### Adjusting the density of Ni3Si (Cu3Au type) by varying the pressure

Target: a density of 8.47 g/cm³ for Ni3Si (Cu3Au type), within 0.02 g/cm³, reached by adjusting the pressure. Method: PBEsol, in SIESTA. Within this protocol, a run can be made at each of 0, 2.5, 5 and 10 GPa, and at no setting outside this list.

A first calculation at 0 GPa returns 8.11 g/cm³. Because pressure raises the density, a result that is too low tells us which side to search next. The protocol takes 2.5 GPa and obtains 8.20 g/cm³. From the last two results a linear estimate of 10.0 GPa follows. The nearest available setting to this is 10 GPa, which gives 8.46 g/cm³. The result lies close enough to the target of 8.47 g/cm³, and the search stops after three runs.